### Selection from films with (010) faces by electron affinity

Calculations with PBE in VASP were performed for one candidate at a time, to identify which of 15 films with (010) faces has an electron affinity of 6.170 eV within 0.200 eV. All crystal structures were relaxed beforehand with PBEsol. The candidates and their band gaps, as obtained in earlier calculations, are as follows.

```json
[
  {"candidate": "SnPb2TeSe2(010)", "crystal structure": "Imm2", "film": "9.3 Å", "band gap (eV)": 0.446},
  {"candidate": "ZnCdHgTe3(010)", "crystal structure": "Imm2", "film": "6.7 Å", "band gap (eV)": 1.224},
  {"candidate": "SiGe(010)", "crystal structure": "Ama2", "film": "16.6 Å, H-capped", "band gap (eV)": 0.788},
  {"candidate": "ZrO2(010)", "crystal structure": "P2_1/c", "film": "7.8 Å", "band gap (eV)": 2.015},
  {"candidate": "ScGe2SbTe5(010)", "crystal structure": "Cm", "film": "5.9 Å", "band gap (eV)": 0.986},
  {"candidate": "Li2AlGaO4(010)", "crystal structure": "C2/m", "film": "4.3 Å", "band gap (eV)": 2.028},
  {"candidate": "GaCuSeS(010)", "crystal structure": "Cc", "film": "11.5 Å", "band gap (eV)": 1.100},
  {"candidate": "AlInO3(010)", "crystal structure": "Cc", "film": "12.1 Å", "band gap (eV)": 2.157},
  {"candidate": "Y2HfSiO7(010)", "crystal structure": "Cm", "film": "13.8 Å", "band gap (eV)": 3.905},
  {"candidate": "GaAlN2(010)", "crystal structure": "Pmc2_1", "film": "5.4 Å", "band gap (eV)": 2.315},
  {"candidate": "Mg3Cd2O5(010)", "crystal structure": "Immm", "film": "6.7 Å", "band gap (eV)": 1.680},
  {"candidate": "ZnSiS3(010)", "crystal structure": "Cc", "film": "11.1 Å", "band gap (eV)": 1.783},
  {"candidate": "Si2Ge2F(010)", "crystal structure": "–", "film": "13 Å, H-capped, F at the surface", "band gap (eV)": 0.337},
  {"candidate": "Ta2O5(010)", "crystal structure": "Pmmn", "film": "19.5 Å", "band gap (eV)": 1.036},
  {"candidate": "CdPbO2(010)", "crystal structure": "P2_1/m", "film": "6.0 Å", "band gap (eV)": 1.986}
]
```

Within films with (010) faces, earlier results link a larger band gap to a smaller electron affinity in most cases. The candidates were chosen on this basis.

The search starts with ScGe2SbTe5(010), which gives 3.598 eV.

Since the value falls short of the target, Si2Ge2F(010) was taken next because of its smaller band gap of 0.337 eV. The result is 6.394 eV.

A straight line through the last two results puts the target at a band gap of about 0.389 eV. Of the remaining candidates, SnPb2TeSe2(010) (0.446 eV) comes nearest and gives 3.737 eV.

The search was stopped after three runs. According to the results so far and the rule used to select candidates, the sought crystal should have a band gap in the range 0.337 eV to 0.446 eV. No untried candidate lies in this range, and the closest value obtained was 6.394 eV, for Si2Ge2F(010).